Setting the density of Au2C2SN2O (Pm) by varying the biaxial strain in the (001) plane

At which biaxial strain in the (001) plane does the density of Au2C2SN2O (Pm) reach 5.272 g/cm³, within 0.009 g/cm³? Calculations with HSE06+D3 in VASP 6.6.1 answer this. Runs can only be done at 0, +1, +2 and +3 %. Nothing in between is available.

Starting at 0 %, the calculation returns 5.346 g/cm³.

The value so far is too high. Since stretching a crystal usually lowers its density, the next run moves to +2 %, which gives 5.252 g/cm³.

Since the results at 0 % and +2 % bracket the target, we try +1 %, which lies in between, and obtain 5.295 g/cm³.

Settings +1 % and +2 % are neighbours, and their results enclose 5.272 g/cm³. Both miss the tolerance. The best available choice is +2 %, giving 5.252 g/cm³, while a straight line between the two results crosses the target at about +1.5 %.